Out of 13 crystals of space group R-3m that contain oxygen, we want the one with an elastic constant C11 of 179.64 GPa, give or take 9.00 GPa. Each candidate gets its own MACE-MPA-0 run in MACE. Each candidate has a known formation energy from earlier calculations. They are listed below.

```
candidate   formation energy (eV/atom)
Mg2ScAl3O8                      -3.165
Y4Hf3SnO14                      -3.476
Hf8B3NO4                        -1.820
Mg2AlIn3O8                      -2.252
Hf8BN3O4                        -2.038
NaLi7O4                         -1.534
Y2CO                            -1.824
KGaO2                           -1.816
Zn2Al3GaO8                      -2.559
BaCaC2O6                        -2.429
Ba2HgB2O6                       -2.378
NbSiO4                          -2.076
Cu3AgO2                         -0.437
```

In crystals of space group R-3m that contain oxygen, earlier results link the two the other way round. A higher formation energy mostly means a lower elastic constant C11. We let that steer the choice.

The first run is Mg2ScAl3O8, and it gives 302.71 GPa. That's above the target. We go for a higher formation energy: Mg2AlIn3O8, with -2.252 eV/atom. Result: 230.59 GPa. From the last two points, a straight line gives a formation energy of roughly -1.607 eV/atom. NaLi7O4 is closest among the rest, at -1.534 eV/atom. We get 70.82 GPa. Draw a straight line through the last two results. Target at a formation energy of about -2.023 eV/atom. So we take Hf8BN3O4, whose formation energy is -2.038 eV/atom. That gives 336.43 GPa. Put a straight line through the last two results. It puts the target at a formation energy of about -1.740 eV/atom. Of those left, KGaO2 comes closest, at -1.816 eV/atom. It gives 182.32 GPa. So this is the crystal we were looking for.